The question is which of 10 crystals that contain tellurium has a minimum direct gap of 1.0 eV, within 0.1 eV. We calculate the minimum direct gap one candidate at a time, with PBE in CP2K. Before these calculations, the structures had been relaxed with a different method, PBEsol.

Each candidate's mean atomic mass is known in advance. Here they are.

| candidate | structure | mean atomic mass (u) |
|---|---|---|
| Cd2TeSe | P2 | 108 |
| Mg6TeSeS4 | P3 | 40 |
| CdTe | P6_3mc | 120 |
| Nb2Te2O9 | Fdd2 | 45 |
| WTeO6 | P4/mmm | 51 |
| Sr2ZnTeO6 | I4/m | 46 |
| Zn2TeSe | P2 | 84 |
| ZnCd6Te6S | Cm | 110 |
| Zn5TeSe4 | I-4m2 | 77 |
| Cd5TeSe4 | I-4m2 | 101 |

For crystals that contain tellurium, earlier results suggest that where the mean atomic mass is higher, the minimum direct gap is mostly smaller. That points us toward the next candidate.

1. For Sr2ZnTeO6, the first candidate, the minimum direct gap is 1.7 eV.
2. Since the value is too high, we pick a candidate with a higher mean atomic mass. That is Zn2TeSe, at 84 u, which yields 0.5 eV.
3. The straight line through the two most recent results meets the target at a mean atomic mass near 68 u. So Zn5TeSe4 is next, at 77 u, and it gives 1.1 eV.

That matches the target of 1.0 eV, so this crystal is the one sought.